To find the share of Sn replaced by Pb at which LaSnO (P4/nmm) has a mean nearest-neighbour distance of 2.622 Å (within 0.002 Å), calculations were run with TM using VASP. The data set contains runs for 0, 25, 50, 75 and 100 %, and for no other settings.

At 50 %, the first calculation gives 2.636 Å. Too high so far. A second point is needed to find the direction, and the run at 100 % gives 2.659 Å. A straight line through the last two runs reaches the target at about 20 %. The nearest available setting is 25 %, which gives 2.621 Å. That lies close enough to the target of 2.622 Å, so no further runs are needed.